The aim is to find the share of Se replaced by P at which the maximum gap near the Fermi level of ZnCd4Se5 (I-4m2) comes to 0.94 eV, within 0.01 eV. Calculations with r2SCAN+rVV10 in VASP are used for this. The crystal structures had been relaxed beforehand with a different method, r2SCAN. Runs can be carried out at the following settings only: 0, 4, 10 and 20 %.

At 20 %, the first calculation yields 0.88 eV. The first value, obtained at the extreme setting, falls short of the target. Only one side is left open, and the next run, with 10 %, gives 0.95 eV. This agrees with the target of 0.94 eV within the tolerance. The search stops.